Which of 9 crystals with the Heusler structure has a maximum zone-centre phonon frequency without LO shift of 120 cm⁻¹, within 7 cm⁻¹? To answer this, the maximum zone-centre phonon frequency without LO shift is calculated for one candidate at a time with LDA in GPAW 26.7.0.

The table below gives the mean nearest-neighbour distance of each candidate, taken from earlier calculations.

| candidate | mean nearest-neighbour distance (Å) |
|---|---|
| HgPd2Sb | 2.8196 |
| NaLi2P | 2.6513 |
| MgZnCu2 | 2.5530 |
| Ti2RuMo | 2.6460 |
| AuHgPd2 | 2.7504 |
| Al2NiMo | 2.5662 |
| AlNi2Ag | 2.5139 |
| ScInPd2 | 2.7775 |
| LiGa2Pd | 2.6074 |

Among crystals with the Heusler structure, a larger mean nearest-neighbour distance has mostly gone with a lower maximum zone-centre phonon frequency without LO shift in earlier results, and the choice of candidates is guided by this.

The first calculation, for MgZnCu2, yields 306 cm⁻¹. Since the result exceeds the target, ScInPd2 is chosen next for its larger mean nearest-neighbour distance of 2.7775 Å. Its value is 220 cm⁻¹. The value is too high. A crystal with a larger mean nearest-neighbour distance is taken next, HgPd2Sb (2.8196 Å), and gives 121 cm⁻¹. This crystal matches the target within the tolerance and is the one sought.